### Finding the thickness of a hydrogen-capped film with (110) faces that gives GeSn (zinc blende) a chosen band gap

My aim was to find the thickness of a hydrogen-capped film with (110) faces for which the band gap of GeSn (zinc blende) comes to 1.355 eV with an accuracy of 0.050 eV. I did this with HSE06 in VASP 6.6.1. The atomic positions and cell shapes come from a relaxation that I had done before with PBEsol. Only 4.3, 6.5, 8.7 and 10.8 Å could be used as settings in my runs.

For a starting point I chose 10.8 Å. This gave 1.179 eV. I began with the extreme setting, but the value it gave was too low. All remaining settings lay on one side of it. With 6.5 Å I obtained 1.673 eV. The target lay between the results at 6.5 Å and 10.8 Å, so I tried 8.7 Å, which lies between them. It gave 1.387 eV. Because this result is within the tolerance of the target, I did not need any further runs.